For HfTiO4 (C2/m), we look for the strain along [010] under uniaxial stress that gives a band gap of 2.77 eV within 0.01 eV, using PBE calculations in SIESTA. Runs are possible only at -1.5, 0, +1.5 and +3 %, and the search therefore stays within this set.

At 0 %, the first calculation yields 2.69 eV. Too low. A single run gives no direction, so we add a run at +3 %, which yields 2.59 eV.

A straight line through the two latest runs points to about −2.4 %. The closest available setting, −1.5 %, returns 2.77 eV. That meets the tolerance, so no further run is needed.

The following table records each run in the sequence in which it takes place.

```
strain (%)  band gap (eV)
0                    2.69
3                    2.59
−1.5                 2.77
```